# Reaching a target lattice parameter a in ZnSnO2 (P4mm) by adjusting the pressure

For ZnSnO2 (P4mm), the aim is a lattice parameter a of 3.9054 Å, within 0.0006 Å. The pressure is varied, and each setting is calculated with PBE+D3(BJ) in SIESTA. Calculations are available only at 0, 0.5, 1, 1.5 and 2 GPa.

The first setting tried is 0 GPa. It gives 3.9149 Å. So far the value is too high. The relevant fact is that pressure usually shortens the lattice parameters. Accordingly, 1 GPa is tried next. Its result is 3.9088 Å. A straight line through the last two runs reaches the target at about 1.56 GPa. The nearest available setting is 1.5 GPa, which gives 3.9057 Å. This result is within the tolerance. No further run is needed.